# A crystal with a chosen Debye temperature, picked from crystals of space group Cm

This entry searches 11 crystals of space group Cm for one with a Debye temperature of 340.7 K, within 10.0 K. Candidates are calculated one by one with rigid-ion Morse in LAMMPS 22 Jul 2025.

Earlier calculations give the volume per atom of each candidate:

```
candidate    volume per atom (Å³)
MgZnO2                     11.843
Ba2Sr2CaO5                 17.794
Zn5CoO6                    11.684
Mg2Zr3TiO10                13.292
MgZnGeO4                   11.972
MgZnSi2GeO8                10.353
ZnCoO2                     11.799
MgZn6O7                    11.720
MgZnSi2O6                  10.043
Mg2GeSnO6                  11.907
Li4SiGeO6                  10.534
```

For crystals of space group Cm, earlier results indicate that the Debye temperature is mostly lower where the volume per atom is larger. The search uses this to decide which candidate to try. MgZnSi2GeO8 is calculated first. It gives 672.6 K. Too high, so the search moves to a larger volume per atom. Mg2Zr3TiO10 has 13.292 Å³ and gives 583.5 K. This is too high. The next candidate is Ba2Sr2CaO5, whose volume per atom is larger, at 17.794 Å³. It gives 337.2 K. That matches 340.7 K. Search done after three runs.